We look among 13 crystals that contain silicon for one with a volume per atom of 15.23 Å³, within 0.30 Å³. Each candidate is calculated separately with PBEsol in VASP 6.6.1. Below is the mean atomic mass of each candidate, known before the search starts.

| candidate | mean atomic mass (u) |
|---|---|
| TiNiSi (half-Heusler) | 44.88 |
| SiGeSn2O8 (I-4m2) | 38.84 |
| HfPd2Si2 (I4/mmm) | 89.50 |
| Hf2SiPbO8 (Pm) | 60.02 |
| NbSiGeC (P3m1) | 51.41 |
| NbFeCoSi (F-43m) | 58.94 |
| TaAlSiC (R3m) | 62.01 |
| NbSi4C5 (R3m) | 26.53 |
| SiPb3O (Pm-3m) | 133.14 |
| ZnIn6SiN8 (Pm) | 55.90 |
| NbNiSi (half-Heusler) | 59.89 |
| Si4Ge3C (Amm2) | 42.78 |
| HfSi2GeO8 (Pmmm) | 36.27 |

Among crystals that contain silicon, a higher mean atomic mass has so far mostly gone with a larger volume per atom. This guides the choice of the next candidate.

The first candidate is NbSi4C5, and its volume per atom comes out as 11.05 Å³. As the value falls short of the target, the next candidate is chosen with a higher mean atomic mass. This is NbFeCoSi (58.94 u), which yields 12.20 Å³. The result is below target, so HfPd2Si2, with a higher mean atomic mass of 89.50 u, is next. It gives 15.38 Å³. The search ends here, since this is the crystal we wanted.